The question here is at which pressure the band gap of LiInPI (R3m) reaches 1.37 eV, within 0.01 eV. We answer it with GLLB-SC calculations in GPAW. Before these calculations, all structures were relaxed with PBEsol. Runs can only be done at the following settings: 0, 0.5, 1 and 2 GPa.

Starting at 1 GPa, we get 1.30 eV. The value is too low, but one run does not show the direction. We try 0 GPa next and get 1.45 eV.

Drawing a straight line through the last two results puts the target near 0.53 GPa. We run the closest setting, 0.5 GPa, and get 1.37 eV. The target of 1.37 eV is met within the tolerance, and the search ends here.

The table below collects every run from this page, in the order they were made.

| pressure (GPa) | band gap (eV) |
|---|---|
| 1 | 1.30 |
| 0 | 1.45 |
| 0.5 | 1.37 |